# Crystals of space group P312: selection by elastic constant C33

Among 11 crystals of space group P312, we look for one with an elastic constant C33 of 172.9 GPa ± 5.0 GPa. Candidates are calculated one by one with SevenNet-l3i5 in SevenNet 0.13.0.

Each candidate's formation energy, as found in earlier calculations, is given in the table.

| candidate | formation energy (eV/atom) |
|---|---|
| LaTiBiO6 | −2.334 |
| GaBiTeO6 | −1.356 |
| Mn3ZnCd2Te6 | −0.148 |
| Mn3Zn2CdTe6 | −0.144 |
| MnZnTe2 | −0.118 |
| TaAl10W | −0.189 |
| CrAl10W | −0.169 |
| LaTiAsO6 | −2.538 |
| MnCdTe2 | −0.188 |
| Al10WMo | −0.232 |
| NbAl10W | −0.206 |

Guide: among crystals of space group P312, earlier results link a higher formation energy with a lower elastic constant C33 in most cases.

First candidate: Mn3ZnCd2Te6, with 61.0 GPa. To raise the result, the next crystal has a lower formation energy: LaTiBiO6, −2.334 eV/atom, giving 126.9 GPa. The result is below the target. A lower formation energy is needed, so LaTiAsO6 (−2.538 eV/atom) comes next and gives 175.4 GPa. The search is over: this is the crystal sought. Total: three runs.